This search concerns W3MoSi7Ge (I4mm). We want the biaxial strain in the (110) plane at which its volume per atom is 14.1 Å³, within 0.1 Å³. All runs use PBE in Quantum ESPRESSO 7.5. You can run the calculation at -3, -1.5, 0, +1.5 and +3 %, but at no other setting.

At 0 %, the first run gives 13.8 Å³. The current value is too low. Because stretching a crystal usually gives it more volume, the next setting is +1.5 %. This run gives 14.2 Å³.

That meets the target of 14.1 Å³. No more runs are needed. An interpolation between the runs puts exactly 14.1 Å³ at about +1.12 %.